We search 9 crystals of space group R-3m that contain oxygen for a minimum direct gap of 6.42 eV, within 0.10 eV, calculating one candidate at a time with HSE06@PBE in GPAW 26.7.0. We take the crystal structures as relaxed beforehand with LDA, and compute everything here on top of them. The mean atomic mass is known for each crystal, and we list it below:

| candidate | mean atomic mass (u) |
|---|---|
| K2CdSe2O6 | 40 |
| LiGaO2 | 27 |
| RbKPb2O3 | 84 |
| SrCaO2 | 40 |
| KLaO2 | 53 |
| RbKGe2O3 | 45 |
| LaAgO2 | 70 |
| MgZnO2 | 30 |
| RbKSn2O3 | 59 |

For crystals of space group R-3m that contain oxygen, earlier results tell us something useful: when the mean atomic mass is higher, the minimum direct gap is mostly smaller. So we let the mean atomic mass steer the search. The first candidate is MgZnO2, which gives 5.21 eV. That is too low, so we pick a crystal with a lower mean atomic mass: LiGaO2, at 27 u, which gives 6.37 eV. That matches what we want, so this crystal is our answer.